Here we search for the biaxial strain in the (0001) plane that gives Ti (hcp) a Fermi velocity of 2.687 ×10⁵ m/s, within 0.010 ×10⁵ m/s, using WC in Elk 10.4.9. The crystal structures were relaxed beforehand with another method, PBEsol. The choice is limited to 0, +0.8, +1.6 and +2.4 %, the only settings at which runs can be made.

We start at +1.6 % and get 2.712 ×10⁵ m/s.

The value is too high. With only one run we cannot yet tell which direction lowers it, so a second run follows at +2.4 %: 2.663 ×10⁵ m/s.

The target 2.687 ×10⁵ m/s falls between the results of the neighbouring settings +1.6 % and +2.4 %. Both are outside the tolerance, so no setting succeeds. The nearest is +2.4 % with 2.663 ×10⁵ m/s, and a line through both results crosses the target at roughly +2.01 %.